## Searching among crystals of the CsCl type for a crystal with a prescribed electronic permittivity

The task is to identify, among 13 crystals of the CsCl type, a crystal whose electronic permittivity equals 5.89 within 0.10. Calculations are performed with PBEsol in VASP for one candidate at a time. For each candidate, the minimum direct gap is already known from previous calculations, as the table shows.

```
candidate  minimum direct gap (eV)
NaBr                           3.5
KBr                            4.2
CsF                            6.0
CsCl                           5.2
TlCl                           1.8
CsH                            2.5
KCl                            5.2
LiCl                           5.0
TlF                            1.6
CsI                            3.9
RbBr                           4.2
CsAu                           1.3
TlI                            1.8
```

Earlier results for crystals of the CsCl type show that those with a larger minimum direct gap mostly have a lower electronic permittivity, and this guides the choice of the next candidate.

The calculation for CsAu, the first candidate, yields 6.12.

This is too high, so the next candidate should have a larger minimum direct gap. We choose TlF, whose minimum direct gap is 1.6 eV, and obtain 5.94.

This lies within the tolerance around the target of 5.89, so this crystal is the one sought, found after two runs.